Among 9 crystals with the bcc structure, one with an elastic constant C11 of 44.1 GPa is wanted. Results within 7.0 GPa count as a match. The elastic constant C11 comes from CHGNet 0.3.0 calculations in the chgnet package, done for one candidate after another.

Earlier calculations give the volume per atom for every candidate. We collect them in the following table.

| candidate | volume per atom (Å³) |
|---|---|
| Ta | 18.362 |
| Au | 18.182 |
| As | 19.229 |
| Mn | 10.943 |
| Sb | 27.429 |
| Fe | 11.540 |
| V | 13.451 |
| Nb | 18.466 |
| Bi | 32.254 |

The choice of candidate follows earlier results. For crystals with the bcc structure, the elastic constant C11 mostly falls as the volume per atom rises.

The search begins with Mn. Its elastic constant C11 is 141.0 GPa.

This result is too high. So the next candidate should have a larger volume per atom. I chose As, with a volume per atom of 19.229 Å³. It gives 49.0 GPa.

The target of 44.1 GPa is met within the tolerance. The search over crystals took two runs.